Here we look for the biaxial strain in the (110) plane at which the volume per atom of AlP (zinc blende) equals 21.966 Å³, within 0.040 Å³, based on GFN1-xTB calculations in tblite. Runs are available only at the following settings: -0.8, 0, +0.8 and +1.6 %.

The search starts at 0 %, which gives 21.499 Å³.

The value so far is too low. Since stretching a crystal usually gives it more volume, the next setting to try is +1.6 %, and it gives 21.992 Å³.

That falls within the tolerance, which completes the search in two runs.